The task is to find the pressure at which KNaNiF4 (I4mm) has a band gap of 1.36 eV, to within 0.01 eV. The band gap is calculated with LDA in CP2K 2026.2. The geometry of each crystal was taken from a previous relaxation with PBE. Keep in mind that the crystal can be computed at 0, 2.5, 5 and 7.5 GPa only.

The search begins with a run at 7.5 GPa, which gives 1.42 eV. Next comes 2.5 GPa, which gives 1.29 eV. It is chosen because the first run, made at the extreme setting, gave a value that was too high, so only settings on the opposite side are left to try. A linear estimate based on the last two runs gives about 5.2 GPa. Running at the nearest setting, 5 GPa, yields 1.36 eV. That result is close enough to 1.36 eV, and the search stops after three runs.